**Locating the pressure that sets the lattice parameter a of ZrReTe2S2 (P-6m2)**

We sought the pressure at which the lattice parameter a of ZrReTe2S2 (P-6m2) reaches 3.3573 Å, within 0.0020 Å, using r2SCAN+D3(BJ) calculations in GPAW 26.7.0. Runs can be performed at 0, 0.5, 1, 1.5 and 2 GPa, and at no other setting.

A first calculation at 0 GPa yielded 3.4050 Å. So far the result is too high. It is known that pressure usually shortens the lattice parameters. The search therefore moves to 1 GPa. There the value is 3.3788 Å.

A linear estimate from the last two runs places the target near 1.82 GPa. We used the nearest available setting, 2 GPa, and obtained 3.3577 Å. This lies within the tolerance of the target value. No further runs are needed.

The runs described in this section are listed below in the order of execution.

```
pressure (GPa)   a (Å)
0               3.4050
1               3.3788
2               3.3577
```